**Searching crystals that contain aluminium for a target bulk modulus**

We searched 10 crystals that contain aluminium for a bulk modulus of 107.86 GPa within 6.00 GPa, calculating one candidate at a time with PET-OMAD-S in UPET 0.3.1. Each candidate's formation energy, from earlier calculations:

```
candidate	structure	formation energy (eV/atom)
Mg5Al3	Amm2	0.0296
ZnAlPS	R3m	-0.7078
GaAlSb2	P3m1	-0.1153
LiAlGe	half-Heusler	-0.2977
YScAl2N4	P2/m	-1.5171
AlCuRh2	P4/mmm	-0.5160
Ta2AlCu	Pmmm	-0.0704
Sc5AlN6	P31m	-1.8263
AlGa2In3As3P3	Cm	-0.2511
Ti2NbAl5	P4/mmm	-0.3608
```

Following earlier results for crystals that contain aluminium, in which a higher formation energy mostly came with a lower bulk modulus, the choice is made accordingly.

The search begins with AlCuRh2, at 199.50 GPa.

Since the value is too high, we pick Mg5Al3 with its higher formation energy (0.0296 eV/atom) and obtain 47.15 GPa.

The last two results, joined by a straight line, suggest a formation energy of roughly -0.1878 eV/atom. The remaining candidate nearest to it, AlGa2In3As3P3 at -0.2511 eV/atom, yields 64.07 GPa.

Since the value is too low, we pick Ti2NbAl5 with its lower formation energy (-0.3608 eV/atom) and obtain 107.42 GPa.

That is within tolerance. This crystal is the one looked for, and the search ends.